Which biaxial strain in the (0001) plane gives the target mean nearest-neighbour distance in V2CO (R-3m)

Aim: find the biaxial strain in the (0001) plane at which V2CO (R-3m) has a mean nearest-neighbour distance of 2.0196 Å, within 0.0020 Å. Method: PBEsol, run in VASP. No setting other than -4.5, -3, -1.5 and 0 % can be run.

The search begins at 0 %, which gives 2.0329 Å.
-1.5 % is tried next because the value so far is too high and stretching a crystal usually moves its atoms apart. The result is 2.0206 Å.
This is close enough, and the search ends.